Among 11 crystals that contain sulfur, the aim is a band gap of 2.82 eV within 0.10 eV. Candidates are calculated one after another with HSE12s in the unnamed code. The crystal structures were relaxed with r2SCAN before these calculations.

The following table lists the known mean atomic mass of every candidate.

| candidate | mean atomic mass (u) |
|---|---|
| CdZnS2 (I-42d) | 60 |
| ZnBeS2 (I-42d) | 35 |
| ZnS (R3m) | 49 |
| Zn5Cd2S7 (R3m) | 55 |
| SnSeS (I2_12_12_1) | 77 |
| SnS2 (I-42d) | 61 |
| Sn2Se3S (C2) | 84 |
| Sn2SeS3 (C2) | 69 |
| MgZnS2 (I-42d) | 38 |
| Cu2GeS3 (Cc) | 49 |
| NbS (NiAs type) | 62 |

For crystals that contain sulfur, earlier results point to a trend: a higher mean atomic mass mostly comes with a smaller band gap. The choice of candidates follows it. The search begins with SnSeS, which gives 2.60 eV. This is too low, so a crystal with a lower mean atomic mass comes next: Sn2SeS3, whose mean atomic mass is 69 u. It gives 2.76 eV. The target of 2.82 eV is met within the tolerance by this crystal, and no further candidates are needed.